### Determination of the pressure at which Zr2HfO6 (I4/mmm) attains a specified mean nearest-neighbour distance

Calculations with r2SCAN in VASP 6.6.1 are used to establish the pressure that gives Zr2HfO6 (I4/mmm) a mean nearest-neighbour distance of 2.1774 Å, to within 0.0008 Å. Calculations are available only at the settings 0, 1.5, 3, 4.5 and 6 GPa.

Starting at 4.5 GPa, the calculation yields 2.1810 Å.

So far the value is too high. It is known that pressure usually brings the atoms closer together, and the search is therefore moved to 6 GPa, where 2.1772 Å results.

The target of 2.1774 Å is thus reached within the tolerance, and the search ends here.

Interpolation between the calculated points places exactly 2.1774 Å at roughly 5.92 GPa.